Which biaxial strain in its plane gives Al5InTe3Se3 (single layer) the minimum direct gap we want?

I want the minimum direct gap of Al5InTe3Se3 (single layer) to come to 1.785 eV, within 0.020 eV, and I search for the biaxial strain in its plane that achieves this with LDA calculations in CP2K 2026.2. Keep in mind that the calculations cover just 0, +1, +2 and +4 %. Values in between were not computed.

Starting at 0 %, I obtain 1.866 eV. Because the first setting was already the last one available in its direction, a value that is too high leaves me with one side to search. I pick +1 % and obtain 1.780 eV. That is within the tolerance, which ends the search.